To locate the strain along [100] under uniaxial stress giving a mean nearest-neighbour distance of 2.5961 Å (within 0.0010 Å) for MnFe2Ni5Pt4 (Pmmm), a series of SevenNet-l3i5 calculations was run in SevenNet. The grid of settings comprised -2, -1, 0, +1 and +2 % only.

The search began at 0 %, where the value was 2.5836 Å. The value obtained so far was too low. Since stretching a crystal usually moves its atoms apart, the next run used +1 %, which gave 2.5896 Å. A linear estimate from the last two runs placed the target near +2.1 %, so the next run was made at +2 %, the closest available setting. It gave 2.5957 Å. This was within the tolerance, and the search ended.